Using CP2K 2026.2 with PBE, we search for the thickness of a film with (010) faces at which the band gap of SrTaNO2 (Pmc2_1) equals 1.854 eV within 0.070 eV. Before these calculations, all structures were relaxed using PBEsol. Calculations can only be run at the following settings: 5.7, 11.5, 17.2 and 23 Å.

We start at 5.7 Å, which gives 2.837 eV.

At the extreme setting the value is too high. With no setting further out to try, the search has to continue on the opposite side, and 11.5 Å is the next candidate. Its result is 1.902 eV. This is within the tolerance, so the search stops here.